## Mean nearest-neighbour distance of OsO2 (rutile) as a function of pressure

I wanted to know at which pressure the mean nearest-neighbour distance of OsO2 (rutile) reaches 1.9349 Å, within 0.0020 Å. I answered this with calculations using PBEsol in the unnamed code. The answer has to come from runs at 0, 5, 10 and 15 GPa, as I cannot run at any other setting.

My first run was at 0 GPa, and the result is 1.9455 Å.

The current value is too high. From physics, pressure usually brings the atoms closer together. The next setting is therefore 5 GPa, and there the value is 1.9340 Å. With this result the search is finished, after two runs in total.